Screening crystals of space group C2/m for a target effective hole mass

The question is which of 13 crystals of space group C2/m has an effective hole mass of 0.65 mₑ, within 0.07 mₑ. We calculate the effective hole mass with PBEsol in SIESTA, one candidate at a time. Earlier calculations already give the band gap for every candidate. These values are collected here.

| candidate | band gap (eV) |
|---|---|
| Y2ScGaN4 | 0.52 |
| SiGeSn2O8 | 0.92 |
| MnBiS2Cl | 0.40 |
| Al2O3 | 4.49 |
| YSc6InN8 | 0.30 |
| Na6I5Cl | 3.64 |
| CsRbLi4Cl6 | 5.33 |
| GaAl3N4 | 2.89 |
| BaSrO4 | 2.55 |
| LaSc4InN6 | 0.82 |
| Ca2LaTaO6 | 3.32 |
| TaAlN2O | 1.14 |
| ScAl5N6 | 2.49 |

A useful guide comes from earlier results for crystals of space group C2/m: where the band gap is larger, the effective hole mass is mostly larger as well.

The search begins with Y2ScGaN4, with an effective hole mass of 0.46 mₑ. The result is below the target, which points to a crystal with a larger band gap. Next is LaSc4InN6 (0.82 eV), giving 0.49 mₑ. Too low. We therefore moved to a larger band gap and took TaAlN2O, with 1.14 eV. It yields 0.70 mₑ. The result lies close enough to 0.65 mₑ, which makes this crystal the one we wanted. The search ended after three runs.